Finding the biaxial strain in the (001) plane that gives Zr2HfTiO8 (P-1) a chosen density

For Zr2HfTiO8 (P-1), the question is which biaxial strain in the (001) plane gives a density of 6.06 g/cm³, with a tolerance of 0.02 g/cm³. The runs use PBEsol in SIESTA 5.4.2. Calculations are available only at -3, -1.5, 0, +1.5 and +3 %.

A first run at 0 % yields 6.16 g/cm³.

So far the value is too high. It is known that stretching a crystal usually lowers its density, and this points to +1.5 % as the next setting. The calculation there gives 6.06 g/cm³.

The target is reached within the tolerance, and the search finishes here.